### The volume per atom of Ta2WMo2C5 (P3m1) as a function of biaxial strain in the (0001) plane

Using PBEsol in VASP, we search for the biaxial strain in the (0001) plane at which Ta2WMo2C5 (P3m1) has a volume per atom of 11.007 Å³, to within 0.030 Å³. Calculations are available only at 0, +1, +2 and +3 %.

The calculation at 0 %, the starting point, gives 10.650 Å³. The value so far is too low. Since stretching a crystal usually gives it more volume, the next run used +2 %, which gave 10.996 Å³. The result meets the target of 11.007 Å³ within the tolerance, ending the search after two runs.